IrMoO6 (P4/mmm): adjusting pressure to reach a prescribed mean nearest-neighbour distance

At what pressure does IrMoO6 (P4/mmm) attain a mean nearest-neighbour distance of 1.8417 Å, to within 0.0030 Å? Calculations with PET-OMat-S in UPET 0.3.1 are used to answer this. Calculations are available only at the following settings: 0, 5, 10 and 20 GPa.

The search begins at 0 GPa, where the result is 1.8910 Å. The result up to this point is too high. Given that pressure usually brings the atoms closer together, the setting 5 GPa is examined next. It gives 1.8771 Å. A straight line through the last two results reaches the target at about 17.7 GPa. The nearest available setting, 20 GPa, gives 1.8400 Å. This agrees with the target of 1.8417 Å within the tolerance, and the search ends after three runs.